For HfSeS (C2/m), find the number of layers that gives a minimum direct gap of 0.562 eV, within 0.010 eV. Method PBE+D3(BJ), program VASP. Only 1, 2, 3 and 5 layers are available as settings.

Run 1, at 1 layer, gives 0.673 eV. Too high at the first run, which used the outermost setting. The next run therefore uses 2 layers and gives 0.565 eV. This is within tolerance, and the search ends after two runs.